At which biaxial strain in its plane does the ionisation energy of WMoTe4 (single layer) reach 4.733 eV, within 0.006 eV? This is answered by calculations with PBE in the unnamed plane-wave code. The admissible settings are -1.6, -0.8, 0, +0.8 and +1.6 %, and no values between them are computed.

The first run, at +1.6 %, gives 4.851 eV.
An extreme setting was used first, and the value it produced is above the target. Because no setting lies further out, the search proceeds inward to +0.8 %, which gives 4.814 eV.
From a linear estimate based on the last two runs, the target should be reached at roughly -0.95 %. The nearest available setting is -0.8 %, so the next run is made there. It gives 4.745 eV.
The change was in the right direction but too small. Going on to -1.6 % gives 4.713 eV.
No setting meets the target. The target of 4.733 eV lies between the results for -1.6 % and -0.8 %, which are neighbouring settings, but neither result is within the tolerance. The closest is -0.8 %, with 4.745 eV. A straight line between the two results reaches 4.733 eV at about -1.10 %.